### Tuning the volume per atom of HfTiB4 (P6/mmm) by changing the strain along [0001] under uniaxial stress

We searched for the strain along [0001] under uniaxial stress at which HfTiB4 (P6/mmm) had a volume per atom of 9.205 Å³, allowing a deviation of 0.010 Å³. All runs used r2SCAN in VASP. We could only run calculations at 0, +1.2, +2.4 and +3.6 %, so we limited the search to these settings.

As a starting point we chose +1.2 %. The result was 9.279 Å³. We were too high at this stage. Since stretching a crystal usually gives it more volume, we moved to 0 %, on the side that should correct this. That run gave 9.205 Å³. That was close enough, and the search ended here.